The question was which of 10 crystals of space group P6_3/mmc that contain germanium came to a formation energy of -0.4516 eV/atom, within 0.0200 eV/atom. Candidates were calculated one after the other with PET-OMat-S in UPET. The table below records the volume per atom of the candidates, taken from earlier calculations.

| candidate | volume per atom (Å³) |
|---|---|
| Ni2Ge | 11.85 |
| Pt2Ge | 16.01 |
| Fe2Ge | 12.22 |
| LaCrGe3 | 19.27 |
| NiPdGe | 13.82 |
| MnPtGe | 15.39 |
| MnNiGe | 12.56 |
| NiRuGe | 13.22 |
| Pd2Ge | 15.33 |
| Fe3GeC2 | 9.82 |

For crystals of space group P6_3/mmc that contain germanium, earlier results showed volume per atom and formation energy moving in opposite directions: where the volume per atom was larger, the formation energy was mostly lower. The candidates were chosen accordingly. The first crystal calculated was MnPtGe, with a result of -0.3050 eV/atom. The last result was above the target. Next was Pt2Ge, chosen for its larger volume per atom of 16.01 Å³, and it gave -0.2464 eV/atom. For Pt2Ge, the result moved away from the target, against the expected trend. The volume per atom alone did not settle it. The search was continued. To bring the value down toward the target, a larger volume per atom was tried: LaCrGe3, at 19.27 Å³, which gave -0.4467 eV/atom. That matched the target of -0.4516 eV/atom within the tolerance, and the search among crystals stopped here.